## Selecting from crystals of four elements by bulk modulus

The question is which of 10 crystals of four elements has a bulk modulus of 229.1 GPa. A tolerance of 9.0 GPa is allowed. Each candidate is calculated one at a time with PET-OMat-S in UPET. The mean nearest-neighbour distances below are taken from earlier calculations, one per candidate.

| candidate | structure | mean nearest-neighbour distance (Å) |
|---|---|---|
| Hf2Ti3C2N3 | R3m | 2.191 |
| TiAl12WMo2 | P-1 | 2.675 |
| Mn2NiSeS2 | P3m1 | 2.441 |
| CoNi2PtB4 | Pm | 1.976 |
| CoCuPdSn | P3m1 | 2.466 |
| K4ZnAsP | R3m | 2.891 |
| Zn2Cd3SeS4 | R3m | 2.482 |
| SrCaTi2O6 | Fm-3m | 2.120 |
| Ta5NbC3N3 | Imm2 | 2.118 |
| Co5Ni2SiGe3 | P-6m2 | 2.334 |

We limit the rule to crystals of four elements. For these, earlier results show that a larger mean nearest-neighbour distance mostly means a lower bulk modulus. The next candidate is chosen accordingly.

The first calculation is for Mn2NiSeS2. It yields 58.4 GPa. The value falls short of the target. We pick a smaller mean nearest-neighbour distance. Ta5NbC3N3 has 2.118 Å and yields 286.5 GPa. A linear estimate asks for a mean nearest-neighbour distance of about 2.199 Å. Of the remaining crystals, Hf2Ti3C2N3 is nearest, with 2.191 Å. This gives 251.3 GPa. Draw a straight line through the last two points. It meets the target near a mean nearest-neighbour distance of 2.237 Å. Co5Ni2SiGe3 is closest, at 2.334 Å, and yields 170.1 GPa. Result: no crystal found. According to the rule that guided the search, the mean nearest-neighbour distance should fall between 2.191 Å and 2.334 Å. The untried candidates all lie outside this range. The nearest value came from Hf2Ti3C2N3, with 251.3 GPa. In total, four runs were made.